Selection of a crystal of prescribed band gap from crystals of space group R3m

Sequential r2SCAN-L calculations in VASP are used to identify, among 13 crystals of space group R3m, a crystal with a band gap of 0.9 eV within 0.1 eV. The mean atomic mass of each candidate is known beforehand and listed below.

| candidate | mean atomic mass (u) |
|---|---|
| Cu3AsSe3S | 66.82 |
| CuCSN | 30.41 |
| Cu3AsSeS3 | 55.09 |
| AgCSN | 41.49 |
| AlGaB2N4 | 21.79 |
| MgSc2O4 | 25.46 |
| Sc2CdO4 | 38.05 |
| ZrHf2N2 | 95.24 |
| BaSbH | 86.70 |
| BaAsH | 71.09 |
| B5SbAs4 | 47.55 |
| ZnBeS2 | 34.63 |
| Sc2ZnO4 | 31.33 |

Previous results for crystals of space group R3m establish a tendency for the band gap to be smaller where the mean atomic mass is higher. The search makes use of this. The search starts with AlGaB2N4: 3.0 eV. This is above the target, so the next candidate has a higher mean atomic mass: Cu3AsSeS3, with a mean atomic mass of 55.09 u. It gives 0.0 eV. A straight line through the last two results places the target at a mean atomic mass of about 45.10 u. The closest remaining candidate is B5SbAs4 (47.55 u), which gives 0.9 eV. This is the crystal that was sought, and the search ends.